Crystals that contain indium: selection by elastic constant C11

Which of 13 crystals that contain indium has an elastic constant C11 of 50 GPa within 10 GPa? Candidates calculated in turn with PBEsol using the unnamed plane-wave code.

Mean nearest-neighbour distance for each candidate, from earlier calculations:

| candidate | mean nearest-neighbour distance (Å) |
|---|---|
| In6AsN5 (P31m) | 2.19 |
| Mg2GaIn3O8 (R-3m) | 2.05 |
| InCuAu2 (P-6m2) | 2.73 |
| Al5InP6 (P3m1) | 2.38 |
| In6AsPN4 (P3m1) | 2.24 |
| YGa2InN4 (P3m1) | 2.03 |
| AlIn3N4 (R-3m) | 2.23 |
| In4Sb3As (P-43m) | 2.73 |
| Zn2InN (R-3m) | 2.32 |
| Y3Sc2InN6 (P3m1) | 2.33 |
| AlGaIn4As6 (P3m1) | 2.55 |
| Mg3In2 (R-3m) | 3.01 |
| InBP2 (R3m) | 2.12 |

The choice of candidates relies on earlier results for crystals that contain indium, in which a larger mean nearest-neighbour distance has mostly come with a lower elastic constant C11.

Start with Al5InP6: 143 GPa. Above target. The next candidate, InCuAu2, has a larger mean nearest-neighbour distance of 2.73 Å and returns 139 GPa. Too high, so the search moves to a larger mean nearest-neighbour distance. Mg3In2, with 3.01 Å, gives 55 GPa. That meets the target of 50 GPa, so this crystal is the one looked for. Stopped after three runs.